The question addressed here is what biaxial strain in the (111) plane gives CdS (zinc blende) a density of 4.68 g/cm³, allowing a deviation of 0.01 g/cm³. It is answered by calculations with PBE in GPAW 26.7.0. The setting may take the values -2.25, -1.5, -0.75 and 0 % and no others.

At 0 %, the initial calculation yields 4.63 g/cm³. So far the value is too low. It is known that stretching a crystal usually lowers its density. The search therefore continues with −1.5 %, and the result is 4.72 g/cm³. A straight line through the last two runs reaches the target at about −0.83 %. The nearest available setting, −0.75 %, gives 4.68 g/cm³. The tolerance is satisfied with this run, which concludes the search after three runs.

All of the runs discussed so far are collected in the table below, in chronological order.

```
strain (%)  density (g/cm³)
0                      4.63
−1.5                   4.72
−0.75                  4.68
```